# Locating the share of As replaced by Sb at which Be2SiSnAs4 (I-4) attains a given lattice parameter c

Using VASP 6.6.1 with HSE06, we determine the share of As replaced by Sb at which the lattice parameter c of Be2SiSnAs4 (I-4) comes to 11.352 Å, allowing a tolerance of 0.050 Å. Runs are limited to 0, 25, 50, 75 and 100 %, and no intermediate settings are available.

At 0 %, the starting point, the result is 10.947 Å.

A value that is too low at the outermost setting leaves only one direction for the search. The next run therefore used 50 %, and the value obtained was 11.378 Å. This lies within the tolerance, and the search is complete after two runs in total.